Among 12 crystals of space group Amm2 that contain carbon, one with a density of 1.93 g/cm³ within 0.30 g/cm³ is sought. Candidates are calculated one after the other with PBE using GPAW 26.7.0. The mean atomic mass of each candidate is already known and is listed in the following table.

<table>
<tr><th>candidate</th><th>mean atomic mass (u)</th></tr>
<tr><td>CsB2C6</td><td>25</td></tr>
<tr><td>YCoC2</td><td>43</td></tr>
<tr><td>LuNiC2</td><td>64</td></tr>
<tr><td>Hf3VCN3</td><td>80</td></tr>
<tr><td>KB2C6</td><td>15</td></tr>
<tr><td>LiSn2C4</td><td>42</td></tr>
<tr><td>LuFeC2</td><td>64</td></tr>
<tr><td>LaYRe4Si2C2</td><td>105</td></tr>
<tr><td>RbB2C6</td><td>20</td></tr>
<tr><td>NbWMoC3</td><td>68</td></tr>
<tr><td>Si5C</td><td>25</td></tr>
<tr><td>Si8GeSn6C</td><td>64</td></tr>
</table>

Earlier results for crystals of space group Amm2 that contain carbon show that those with a higher mean atomic mass mostly also have a higher density. This tendency guides the choice of candidates here.

1. The calculation for LiSn2C4, taken first, gives 4.43 g/cm³.
2. This value is too high, so a crystal with a lower mean atomic mass is considered next: Si5C, whose mean atomic mass is 25 u. It gives 2.49 g/cm³.
3. Drawing a straight line through the two most recent results, the target corresponds to a mean atomic mass of roughly 20 u. Among the candidates left, RbB2C6, with 20 u, lies closest, and its calculation gives 2.25 g/cm³.
4. The result is above the target, which points to a crystal with a lower mean atomic mass. For KB2C6, with a mean atomic mass of 15 u, the value obtained is 1.77 g/cm³.

This crystal is therefore the one that was sought, and the search ends after four runs.